The minimum direct gap we want: a search through crystals of three elements

You want to know which of 13 crystals of three elements comes to a minimum direct gap of 3.912 eV, give or take 0.100 eV. I work through them one at a time with SCAN in VASP. The structures come from an earlier relaxation with r2SCAN+D3(BJ), not with the method used here. Each candidate's mean atomic mass, already known beforehand, is in the table below.

| candidate | structure | mean atomic mass (u) |
|---|---|---|
| MgGeO3 | P4mm | 29.0 |
| MoTeS | R3m | 85.2 |
| In2SeS | Pm | 85.2 |
| Bi3SbTe6 | Pm | 151.4 |
| WMo3S8 | Pmm2 | 60.7 |
| W2MoS6 | Cm | 72.9 |
| W4Te3Se5 | Cm | 126.1 |
| ZnSnO3 | R3m | 46.4 |
| GaB5N6 | P-62m | 17.3 |
| HfPt2S6 | P-31m | 84.6 |
| Pt4Se5S3 | P3m1 | 105.9 |
| GeSn2Se6 | C2/m | 87.1 |
| MoSeS | P6_3mc | 69.0 |

Among crystals of three elements, a higher mean atomic mass mostly goes with a smaller minimum direct gap, according to earlier results. That guides which candidate I try. First comes MoTeS. Its minimum direct gap is 1.523 eV. Since the result lies below the target, I pick GaB5N6, whose mean atomic mass is lower at 17.3 u. It gives 4.357 eV. The linear estimate from the last two results points to a mean atomic mass of about 28.0 u. MgGeO3 (P4mm) is nearest among those left, with 29.0 u, and comes out at 3.266 eV. After three runs, the search ends without a match. The results so far and the rule behind the search point to a crystal with a mean atomic mass between 17.3 u and 29.0 u, but none of the untried candidates lies in that range. The closest value comes from GaB5N6, at 4.357 eV.